## Finding the right pressure for a target maximum zone-centre phonon frequency without LO shift of HfSe2 (CdI2 type)

We want to find the pressure at which HfSe2 (CdI2 type) has a maximum zone-centre phonon frequency without LO shift of 230.9 cm⁻¹, to within 0.5 cm⁻¹. The calculations use PET-OMat-S+D3(BJ) in UPET. In this set of calculations, runs are possible at 0, 1, 2 and 4 GPa and nowhere in between.

Our first calculation is at 2 GPa, and it gives 226.9 cm⁻¹.

The value is too low, and one run alone does not show the direction, so we add a run at 0 GPa. Result: 220.6 cm⁻¹.

A linear estimate from the last two points puts the target near 3.3 GPa, so we run at 4 GPa, the closest setting, and get 230.9 cm⁻¹.

This is within the tolerance, and no further runs are needed.